I wanted to find the thickness of a film with (11-20) faces at which HgSnCO (R3m) has a minimum direct gap of 0.71 eV (tolerance 0.03 eV), so I ran VASP with PBE at several settings. Runs are possible only at 3.6, 7.2, 10.9 and 14.5 Å.

Starting at 14.5 Å, I got a value of 0.23 eV. The value from my first run was too low, and that run had used the last setting available in that direction. That left one side only, so I tried 10.9 Å and got 0.39 eV. That moved toward the target, though not enough. I continued to 3.6 Å and got 0.90 eV. The target lies between the results at 3.6 Å and 10.9 Å, so I tried 7.2 Å, which is between them. It gave 0.73 eV. Close enough to the target, so I stopped here.